Goal: find the biaxial strain in the (001) plane at which the minimum direct gap of AlP (zinc blende) reaches 3.97 eV, within 0.01 eV. We run r2SCAN calculations in VASP. We can run the calculations only at -1, -0.5, 0, +0.5 and +1 %.

We begin with +1 %, which yields 3.78 eV. The value from the first run, at an end of the range, is too low. The search therefore continues on the remaining side with +0.5 %, and the result is 3.86 eV.

We fit a straight line to the last two runs, which hits the target near -0.19 %. The run at 0 %, closest to that, gives 3.94 eV. Still short of the target after a step in the right direction. A run further on, at -0.5 %, gives 3.97 eV. This is within the tolerance, so the search stops here.